A wanted substitution energy among germanium-doped crystals

A substitution energy of 1.42 eV is wanted, within 0.20 eV. The candidates are 14 germanium-doped crystals. Each is calculated in turn, with PBEsol in VASP.

Values of distance to the site's neighbours from earlier calculations are available for all candidates. They are shown here.

```
candidate  crystal structure                                                                defect  mean distance to neighbours (Å)
K2AgBiSb2              P-4m2                                            Ge-doped, cell of 24 atoms                            2.723
AlBiO3                   R3c                                            Ge-doped, cell of 40 atoms                            2.221
K2Be2AsP               P-6m2                                            Ge-doped, cell of 24 atoms                            2.216
HgSiN2                   R3m                                            Ge-doped, cell of 28 atoms                            1.745
Co2NiSi6               P-3m1                                            Ge-doped, cell of 36 atoms                            2.348
Al4SbAs2P                 Pm                                            Ge-doped, cell of 32 atoms                            2.458
Be4NiSi                F-43m                                            Ge-doped, cell of 48 atoms                            2.536
Al2SbP                   R3m                                            Ge-doped, cell of 28 atoms                            2.427
AlGaCu2O4              P-3m1  Ge-doped, −1.2% biaxial strain in the (0001) plane, cell of 32 atoms                            1.961
Al2O3                   R-3c                                            Ge-doped, cell of 40 atoms                            2.059
Bi2SbSe3               P-3m1                                            Ge-doped, cell of 24 atoms                            2.881
SiSn             zinc blende                                            Ge-doped, cell of 32 atoms                            2.441
HfC                rock salt                                            Ge-doped, cell of 32 atoms                            2.474
Cu3AsS4                P-43m                                            Ge-doped, cell of 32 atoms                            2.275
```

Earlier results are available for germanium-doped crystals. They show that those with a larger distance to the site's neighbours mostly have a lower substitution energy, and the candidates are chosen accordingly.

1. For Ge-doped Al2SbP, taken first, a substitution energy of 0.39 eV is found.
2. This is too low. So a crystal with a smaller distance to the site's neighbours is taken next: Ge-doped Cu3AsS4, with 2.275 Å. It gives -1.09 eV.
3. The result for Ge-doped Cu3AsS4 moved away from the target. This goes against the rule of thumb. So the distance to the site's neighbours is not all that counts. The search is continued. Since the result lies below the target, a crystal with a smaller distance to the site's neighbours is taken next: Ge-doped AlGaCu2O4, at 1.961 Å, which gives 5.38 eV.
4. By a linear estimate, a distance to the site's neighbours of about 2.153 Å is needed. The closest remaining candidate is Ge-doped K2Be2AsP (2.216 Å). The result is 1.91 eV.
5. The last two results are joined by a straight line. It meets the target near a distance to the site's neighbours of 2.252 Å. So Ge-doped AlBiO3 is taken, at 2.221 Å, and gives 1.28 eV.

This is the crystal that was looked for, and the search ends.